Task: among 10 crystals with the Heusler structure, find one with a maximum zone-centre phonon frequency without LO shift of 198.8 cm⁻¹ (tolerance 6.0 cm⁻¹). Method: MACE-MPA-0, in MACE, one candidate per run.

The table gives the known mean atomic mass of each candidate.

| candidate | mean atomic mass (u) |
|---|---|
| TiTaCu2 | 89 |
| Ni2AuPb | 130 |
| AlCo2Ru | 61 |
| AlIr2W | 149 |
| Sr2AuAs | 112 |
| Li2CuSb | 50 |
| TiCo2Ge | 60 |
| AlOs2Mo | 126 |
| Mg2AuAs | 80 |
| Ca2AuAs | 88 |

Trend for crystals with the Heusler structure from earlier results: higher mean atomic mass, mostly lower maximum zone-centre phonon frequency without LO shift. The candidates are chosen accordingly.

Starting with Ni2AuPb, the maximum zone-centre phonon frequency without LO shift comes out as 135.8 cm⁻¹.

Too low. Next candidate, lower in mean atomic mass: TiTaCu2 (89 u), with 202.8 cm⁻¹.

The result matches the target 198.8 cm⁻¹, so this is the crystal looked for. The search stops after two runs.